This section looks for one among 12 crystals of space group P3m1 that contain oxygen with a volume per atom of 14.995 Å³, within 0.100 Å³. Candidates are calculated one at a time with PET-OMat-S in UPET 0.3.1. For each candidate, the known mean atomic mass is listed below.

```
candidate   mean atomic mass (u)
Mg2CdO3                     34.8
InCuO2                      52.6
InAgSO                      67.7
MgZn4O5                     36.6
CdCo3O4                     44.2
Zn3Cd2SnO6                  53.0
MgMnO2                      27.8
Ca2MgCdO4                   35.1
WMoTeO9                     45.9
Mg2ZnCdO4                   36.3
YTiO3                       37.0
MgSnO2                      43.8
```

For crystals of space group P3m1 that contain oxygen, a higher mean atomic mass mostly goes with a larger volume per atom. The search uses this as a guide.

MgMnO2 is the first candidate. Its volume per atom is 13.250 Å³.

The result is too low. The next candidate is MgZn4O5, with a higher mean atomic mass of 36.6 u. It gives 12.376 Å³.

For MgZn4O5, the value moved away from the target, against the rule. The mean atomic mass alone does not decide the result. The search continues. To raise the result, the next crystal has a higher mean atomic mass: InCuO2, at 52.6 u. Its calculation gives 14.368 Å³.

On a straight line through the last two points, the target lies at a mean atomic mass of about 57.6 u. Zn3Cd2SnO6, with 53.0 u, is nearest among those left. Its result is 14.932 Å³.

That matches the target. No further crystal needs to be checked.